We want to find the pressure at which ZrTiTa2Si4 (Pmmm) has a volume per atom of 15.22 Å³, within 0.03 Å³. To find it, we use calculations with PBEsol, carried out in VASP. Calculations are available only at the following settings: 0, 1.5, 3, 4.5 and 6 GPa.

The first run, at 0 GPa, gives 15.63 Å³.

The value so far is too high. Since pressure lowers the volume per atom, the next setting should lie on the side this indicates, so we try 1.5 GPa. It gives 15.48 Å³.

From a straight line through the two most recent results, the target lies at about 4.1 GPa. So the next run is at 4.5 GPa, the nearest available setting. It gives 15.20 Å³.

The result lies within the tolerance, so no further runs are needed.